Which of these 11 crystals that contain boron has a band gap of 3.08 eV, within 0.10 eV? I calculated the band gap one candidate at a time with PBE+D4 in CP2K.

Here is the volume per atom for each candidate, taken from earlier calculations.

\begin{tabular}{lr}
\hline
candidate & volume per atom (Å³) \\
\hline
GaBAsN (P3m1) & 12.8 \\
InBPN (P3m1) & 13.8 \\
AlB3N4 (Pmm2) & 9.8 \\
AlBN2 (P3m1) & 8.2 \\
AlB3N4 (Imm2) & 9.7 \\
AlBP2 (P-6m2) & 19.2 \\
BAs (zinc blende) & 13.6 \\
AlBN2 (P-4m2) & 8.0 \\
GaB2SbN2 (Cm) & 14.3 \\
B4SbAsP2 (R3m) & 13.5 \\
BSb (zinc blende) & 17.9 \\
\hline
\end{tabular}

Among crystals that contain boron, a larger volume per atom has mostly gone with a smaller band gap in earlier results, so the search uses that as a guide.

1. AlBP2 goes first and comes out at 0.00 eV.
2. That's too low, so next is a crystal with a smaller volume per atom: GaBAsN, at 12.8 Å³. It gives 0.00 eV.
3. The result is below the target, so the next candidate should have a smaller volume per atom. AlBN2 (P-4m2) has 8.0 Å³ and comes out at 3.09 eV.

So this crystal is the one, and no further candidates need checking.